Find, with rev-vdW-DF2 in Quantum ESPRESSO 7.5, the pressure that gives W4TeSe4S3 (P3m1) a lattice parameter a of 3.262 Å within 0.001 Å. Only the settings 0, 0.5, 1, 1.5 and 2 GPa are available for runs.

First, at 0 GPa, the result is 3.278 Å. So far the value is too high, and pressure usually shortens the lattice parameters. This points to 0.5 GPa, giving 3.273 Å. A straight line through the last two runs reaches the target near 1.60 GPa. The nearest available setting, 1.5 GPa, gives 3.263 Å. This is within the tolerance of the target, so the search ends.